## Screening of crystals of four elements for a specified effective electron mass

Which of 10 crystals of four elements has an effective electron mass of 0.05 mₑ, within 0.01 mₑ? Candidates are calculated one by one, using TASK in GPAW 26.7.0. Relaxed structures from PBEsol served as the starting point for these calculations.

The table below lists the band gap of every candidate, as obtained in earlier calculations.

```
candidate   structure  band gap (eV)
MgSiSbN          P3m1          1.226
Ba2ZrPbO6       Fm-3m          3.121
Zn2Cd2SeS3       P3m1          2.732
BaSn2PbO6        Imm2          2.623
Sr2ZrHfO6      P4/mmm          4.801
CdHg2Te2S        Imm2          0.481
BeCd2SeS2        Imm2          3.101
MgCd2SeS2        Imm2          3.236
KLiZnTe2        I-4m2          3.035
Hf2SiGeO8         I-4          5.971
```

The selection draws on earlier results for crystals of four elements, in which a larger band gap has mostly been accompanied by a larger effective electron mass.

Ba2ZrPbO6 was calculated first and gives 0.36 mₑ. Since the value is too high, the search moves to a smaller band gap and takes MgSiSbN (1.226 eV), which yields 0.44 mₑ. MgSiSbN went the wrong way, against the expected trend. Evidently the band gap does not decide the matter alone. Being too high, this points towards a smaller band gap. The candidate CdHg2Te2S, with a band gap of 0.481 eV, gives 0.05 mₑ. This crystal meets the requirement, and no further candidates need checking.